Finding the biaxial strain in the (0001) plane that gives CdCN2 (R-3m) a chosen minimum optical phonon frequency

This section looks for the biaxial strain in the (0001) plane at which the minimum optical phonon frequency of CdCN2 (R-3m) comes to 191.6 cm⁻¹ (to within 0.5 cm⁻¹). The calculations use PBEsol in the unnamed plane-wave code. Runs are possible at -1, -0.5, 0, +0.5 and +1 % and at no other settings.

At -1 %, the starting point, the result is 194.2 cm⁻¹.

With the first setting already at the limit of the range and its result too high, every remaining candidate lies on one side. Next in line is 0 %, with a result of 189.3 cm⁻¹.

The last two points, joined by a straight line, reach the target at about -0.47 %. The closest available setting, -0.5 %, gives 191.8 cm⁻¹.

Since this is close enough to 191.6 cm⁻¹, the search ends at this point.

For reference, the runs are gathered below in the sequence in which they were performed.

```
strain (%)	min. optical phonon at Γ (cm⁻¹)
-1	194.2
0	189.3
-0.5	191.8
```